### Adjustment of pressure toward a set lattice parameter a for SnS2 (CdI2 type)

At which pressure does the lattice parameter a of SnS2 (CdI2 type) come to 3.6349 Å, within 0.0020 Å? This was answered with PET-OMat-S+D3(BJ) calculations in UPET. Runs were possible only at 0, 1.5, 3, 4.5 and 6 GPa.

Run 1 was made at 0 GPa and gave 3.6699 Å.

The last value came out too high. As pressure usually shortens the lattice parameters, the appropriate side was clear, and 1.5 GPa produced 3.6593 Å.

The last two results, joined by a straight line, pointed to about 5.0 GPa. The nearest setting was 4.5 GPa, which gave 3.6339 Å.

This was close enough to 3.6349 Å to end the search. In total it took three runs.

For reference, each run is listed below in order of execution.

| pressure (GPa) | a (Å) |
|---|---|
| 0 | 3.6699 |
| 1.5 | 3.6593 |
| 4.5 | 3.6339 |